### The biaxial strain in the (100) plane needed for a target density in TlTe (I4/mcm)

This search looks for the biaxial strain in the (100) plane at which the density of TlTe (I4/mcm) hits 7.885 g/cm³ to within 0.020 g/cm³, using PBE as implemented in VASP. The setup allows runs at -2, -1, 0, +1 and +2 % and at nothing in between.

Our first setting is 0 %. It gives 8.055 g/cm³. The value so far is too high. Since stretching a crystal usually lowers its density, the next setting to try is +2 %, which gives 7.879 g/cm³. This is close enough to the target of 7.885 g/cm³, and the search stops after two runs.